The share of F replaced by Cl is varied until the mean nearest-neighbour distance of SrF2 (fluorite) equals 2.49 Å to within 0.03 Å. Each run is a calculation with PBEsol in Quantum ESPRESSO 7.5. Runs can be carried out at 0, 25, 50, 87.5 and 100 % only.

The first run, at 100 %, gives 2.99 Å.

At the extreme setting used first, the computed value is too high. The remaining settings lie on a single side, and 50 % is taken next. It gives 2.79 Å.

Since the previous step moved toward the target without reaching it, the setting is advanced to 0 %, where the result is 2.49 Å.

The deviation from 2.49 Å is within the tolerance. The search is therefore complete after three runs.